Question: at which biaxial strain in the (100) plane does the density of HfTi3N4 (C2/m) reach 8.09 g/cm³, within 0.02 g/cm³? Answered with r2SCAN calculations in VASP. Runs are limited to -3, -2, -1 and 0 %.

The first run, at -1 %, gives 7.88 g/cm³.

The last result is too low, and stretching a crystal usually lowers its density. The next run therefore uses -3 % and gives 8.09 g/cm³. That lies close enough to the target of 8.09 g/cm³, and the search stops here after two runs.